Search over pressure for a chosen density of KNa3Ga6 (I4mm)

This entry records a search over pressure for KNa3Ga6 (I4mm). The target is a density of 3.765 g/cm³, within 0.020 g/cm³, and each run is a PET-OMat-S calculation in UPET. The available runs cover 0, 1.5, 3 and 4.5 GPa and nothing in between.

At 0 GPa the result is 3.421 g/cm³. At this point the value was too low, and it is known that pressure raises the density. Following that, I tried 1.5 GPa, which gave 3.611 g/cm³. A linear estimate gives about 2.7 GPa. The nearest available setting is 3 GPa, and there the value is 3.773 g/cm³. That is within the tolerance, so I ended the search here after three runs.

Below is the full set of runs mentioned above, from first to last.

| pressure (GPa) | density (g/cm³) |
|---|---|
| 0 | 3.421 |
| 1.5 | 3.611 |
| 3 | 3.773 |